Matching the band gap of WPb3BrClO5 (Cmcm) to a target value through the biaxial strain in the (010) plane

For WPb3BrClO5 (Cmcm), the biaxial strain in the (010) plane giving a band gap of 3.85 eV (within 0.01 eV) is determined by a series of PBEsol0 runs in the unnamed plane-wave code. The geometries were taken from an earlier relaxation with r2SCAN. No settings other than -3, -2, -1 and 0 % were considered in the runs.

The search is started at 0 %, which gives 4.07 eV.

Since the value at the extreme setting was already too high, the search is limited to the settings on one side. -2 % is tried next and gives 3.93 eV.

From the last two runs, a straight line suggests about -3.1 %. The closest setting available is -3 %, which yields 3.84 eV.

With this, the tolerance is satisfied. In total, three runs were made.